The aim is the strain along [010] under uniaxial stress that brings the uniaxial stress of FeCo3 (Pmmm) to -1.36 GPa, within 0.20 GPa. Calculations with PET-OMat-S in UPET answer this. Calculations are available only at -2, -1, +1 and +2 %.

A first run at +1 % gives 1.18 GPa. The value so far is too high. Since more stretching needs more tensile stress, the next setting is -1 %, which gives -0.72 GPa.

A linear estimate from the last two runs puts the target at about -1.7 %. The nearest setting available is -2 %, which gives -1.34 GPa. This is within tolerance of the target, and the search ends.